## Thickness of a film with (11-20) faces as a control on the work function of TaN (WC type)

For TaN (WC type), we search for the thickness of a film with (11-20) faces that yields a work function of 4.615 eV within 0.010 eV, running r2SCAN+rVV10 calculations in VASP 6.6.1. The crystal structures rest on a relaxation with r2SCAN, carried out before the present calculations. We restrict the runs to 4.4, 5.9, 7.3 and 8.8 Å, and no intermediate settings are computed.

We begin at 4.4 Å and obtain 4.361 eV. Because the opening run already sits at the end of the range and falls short of the target, the search can only continue in one direction. The next run uses 5.9 Å and yields 4.620 eV. This meets the target of 4.615 eV within the tolerance, so no further runs are needed.